Band gap of LiCl (rock salt) as a function of thickness of a film with (001) faces

At which thickness of a film with (001) faces does LiCl (rock salt) reach a band gap of 5.879 eV, within 0.005 eV? This is determined by calculations with LDA in PySCF 2.15.1. Structure relaxation was carried out with PBEsol prior to the calculations reported here. No runs are provided outside the set 7.7, 10.2, 12.8 and 15.4 Å.

Run 1: 15.4 Å, result 5.902 eV.

The search started at an end of the setting range. That run gave a value above the target, so the remaining candidates all lie on one side of it. 12.8 Å is next and gives 5.881 eV.

This is within the tolerance, and the search ends.